Search over pressure for a target density of CaSe (rock salt)

Goal: a density of 4.310 g/cm³ (tolerance 0.020 g/cm³) for CaSe (rock salt), by adjusting the pressure. Method: revPBE+D3(BJ) in CP2K 2026.2. In this setup, runs are possible only at 0, 1.5, 3 and 6 GPa.

The first run, at 0 GPa, gave 3.914 g/cm³. The value so far is too low. Since pressure raises the density, I moved to 3 GPa, which gave 4.121 g/cm³. From a straight line through the last two runs I expected the target near 5.7 GPa. The run at 6 GPa, the nearest setting, gave 4.304 g/cm³. The result lies within the tolerance of the target, so no further runs are needed.